One at a time, 11 crystals of space group I-4m2 are calculated with PBE in VASP 6.6.1 until one has a volume per atom of 22.95 Å³, within 0.70 Å³.

The candidates and their known mean atomic mass are as follows:

| candidate | mean atomic mass (u) |
|---|---|
| TiVCoSi2 | 42.8 |
| GeSb2Te4 | 118.1 |
| ZnNiPCl | 47.6 |
| RbKBrNO8 | 28.9 |
| GaIn4P5 | 68.4 |
| Sr2AlCdBi4 | 143.8 |
| Ta2Mo2CN | 96.6 |
| TiWO4 | 49.3 |
| ScGaGeTe4 | 99.7 |
| Zn4SnS5 | 54.1 |
| AlGa2In2N5 | 46.6 |

In earlier results for crystals of space group I-4m2, mean atomic mass and volume per atom mostly rise together, a higher mean atomic mass coming with a larger volume per atom. The next candidate is chosen accordingly.

For Sr2AlCdBi4, the first candidate, the volume per atom is 31.61 Å³. This is above the target. A candidate with a lower mean atomic mass should help, and ScGaGeTe4 has one, at 99.7 u. Its result is 29.14 Å³. The value is too high, so GaIn4P5 is tried next for its lower mean atomic mass of 68.4 u. It gives 25.27 Å³. A linear estimate from the last two results points to a mean atomic mass of about 49.6 u. The nearest remaining candidate is TiWO4, at 49.3 u, which gives 11.25 Å³. Through the last two results, a straight line meets the target near a mean atomic mass of 65.2 u. Zn4SnS5, with 54.1 u, is closest of those left and gives 22.48 Å³. This crystal is the one looked for, found after five runs.